A target electron affinity among films with (11-20) faces

Among 12 films with (11-20) faces, which reaches an electron affinity of 3.47 eV to within 0.07 eV? Calculations with SIESTA at the vdW-DF-cx level, one crystal at a time, decide it. The geometries come from an earlier PBEsol relaxation.

Each candidate's band gap, from earlier calculations:

| candidate | crystal structure | film | band gap (eV) |
|---|---|---|---|
| Hf2TiSi3C6(11-20) | – | 10 Å, Ti at the surface | 0.542 |
| InAgO2(11-20) | R-3m | 4.9 Å | 0.692 |
| In5SbP4(11-20) | R3m | 4.2 Å | 1.691 |
| MgS2(11-20) | R-3m | 9.8 Å | 1.095 |
| Al3As2P(11-20) | P3m1 | 5.9 Å | 0.269 |
| AlAuTe2(11-20) | R3m | 4.5 Å | 1.991 |
| Al2Ga3SbAs4(11-20) | R3m | 4.1 Å | 1.667 |
| Li2NbBiO6(11-20) | R-3 | 5.2 Å | 1.118 |
| GaBSbN(11-20) | P3m1 | 3.4 Å | 1.514 |
| SnPbSeS(11-20) | R3m | 4.2 Å | 1.343 |
| Al2AsP(11-20) | R3m | 11.8 Å | 1.060 |
| B2PN(11-20) | R3m | 5.8 Å | 1.145 |

Following earlier results for films with (11-20) faces, in which a larger band gap mostly came with a smaller electron affinity, the choice is made accordingly.

For Li2NbBiO6(11-20), the first candidate, the result is 5.51 eV. Above the target, hence AlAuTe2(11-20) next, whose band gap of 1.991 eV is larger. Result: 3.34 eV. Since the value is too low, we pick In5SbP4(11-20) with its smaller band gap (1.691 eV) and obtain 3.45 eV. In5SbP4(11-20) meets the target with 3.45 eV, after three runs.